This search covered 12 sheets that contain sulfur and sought an electron affinity of 3.58 eV, within 0.06 eV. Each candidate was calculated individually with HSE06@PBE using GPAW. The crystal structures had been relaxed with PBE+D3(BJ) before these calculations. For each candidate, the band gap had been obtained in earlier calculations. These values are shown below.

| candidate | form | band gap (eV) |
|---|---|---|
| SnP2S6 | single layer | 2.2 |
| Bi4Te4SeS | single layer | 1.4 |
| GaS | turned 180°, S over S | 3.0 |
| Ga3Se2S | single layer | 3.0 |
| Zr2HfS6 | single layer | 2.1 |
| Pd3P2S8 | 2 layers | 2.8 |
| ZrHfSeS3 | single layer | 1.7 |
| Au2WS4 | single layer | 1.8 |
| ZrSnSe3S | single layer | 1.6 |
| SiS2 | 2 layers | 4.3 |
| ZrS2 | single layer | 2.1 |
| InS | parallel, S over S | 2.3 |

Earlier results for sheets that contain sulfur showed that those with a larger band gap mostly had a smaller electron affinity. This trend guided the choice of candidates.

We began with Zr2HfS6, which gave 4.84 eV.

This result was too high, so a crystal with a larger band gap was taken next: GaS, with 3.0 eV, gave 3.57 eV.

This value fell within the tolerance, so the crystal was accepted and the search was concluded.